# Finding the pressure that gives Be4Te3Se (P-4m2) a chosen maximum zone-centre phonon frequency without LO shift

For Be4Te3Se (P-4m2), I searched for the pressure that gives a maximum zone-centre phonon frequency without LO shift of 599.3 cm⁻¹ within 2.0 cm⁻¹, using calculations with r2SCAN in VASP. I could only run the calculations at 0, 2, 4 and 6 GPa.

My first run, at 0 GPa, gave 551.6 cm⁻¹. I began with the extreme setting, but the value it gave was too low. All remaining settings lay on one side of it. With 2 GPa I obtained 568.4 cm⁻¹. Using the last two runs for a linear estimate, I expected the target at roughly 5.7 GPa. At 6 GPa, the closest setting I had, the result was 598.5 cm⁻¹. At 6 GPa I got 598.5 cm⁻¹, which meets the target, so the search ended here after three runs.

The runs I made, listed in the same order as I did them, are shown in this table.

| pressure (GPa) | max. phonon at Γ, no LO shift (cm⁻¹) |
|---|---|
| 0 | 551.6 |
| 2 | 568.4 |
| 6 | 598.5 |